# Finding a target electron affinity within sheets that contain bromine

Goal: an electron affinity of 4.41 eV, with a tolerance of 0.04 eV. Candidates: 11 sheets that contain bromine. Method: rev-vdW-DF2 in VASP 6.6.1, one crystal per run. Candidates and their band gap, from earlier calculations:

```
candidate                            form  band gap (eV)
InBr3                            2 layers           2.56
CoNiBr4                      single layer           0.00
AlTlBr4                      single layer           2.66
GePbPBr                          2 layers           0.60
Ge2BrN                       single layer           1.05
Al2InTlBr8                       2 layers           2.29
SnPbBr4                      single layer           2.27
NbS2Br2                      single layer           1.58
GaSBr                            2 layers           1.37
PbBr2       parallel, Br over a deeper Br           2.56
La2GeBr2                         2 layers           0.42
```

Earlier results for sheets that contain bromine show that a larger band gap mostly goes with a smaller electron affinity. This guides the choice. To begin, Ge2BrN was calculated. It gives 4.49 eV. To bring the value down, the next candidate has a larger band gap: GaSBr (1.37 eV). It returns 5.19 eV. Band gap pointed one way, but the result for GaSBr went the other. The rule of thumb has limits. To bring the value down, the next candidate has a larger band gap: AlTlBr4 (2.66 eV). It returns 3.83 eV. A straight line through the last two results puts the target at a band gap of about 2.11 eV. Closest among those left is SnPbBr4 (2.27 eV), which gives 4.42 eV. Done in four runs: this crystal is the one that was looked for.